Which of 10 films that contain aluminium has a surface energy of 2.69 J/m², within 0.06 J/m²? We calculate the surface energy for one candidate at a time, with rigid-ion Morse in LAMMPS 22 Jul 2025.

Below is the mean nearest-neighbour distance of each candidate, as found in earlier calculations.

| candidate | crystal structure | film | mean nearest-neighbour distance (Å) |
|---|---|---|---|
| LiAlO2(11-20) | R-3m | 5.7 Å | 1.83 |
| ScAl3O6(10-10) | P-3m1 | 8.2 Å | 1.84 |
| Al2O3(0001) | R-3c | 12.9 Å | 1.77 |
| Al4SiO8(001) | C2/m | 7.4 Å | 1.74 |
| ScAlMgO4(11-20) | R3m | 4.9 Å | 1.89 |
| CaAl2O4(010) | P2_1/m | 9.4 Å | 1.92 |
| ScAlCu2O4(11-20) | P-3m1 | 4.5 Å | 1.85 |
| Li5AlO4(010) | Pmmn | 9.6 Å | 1.83 |
| Al2Si2O7(001) | C2/c | 8.8 Å | 1.61 |
| Sr3Al2O6(101) | I4/mmm | 3.7 Å | 1.98 |

Among films that contain aluminium, a larger mean nearest-neighbour distance mostly goes with a lower surface energy. Earlier results show this. It guides our choice.

We start with LiAlO2(11-20). The result is 2.58 J/m². The result is too low. A crystal with a smaller mean nearest-neighbour distance should help. We choose Al2O3(0001), at 1.77 Å, and get 2.73 J/m². With this crystal the search is complete.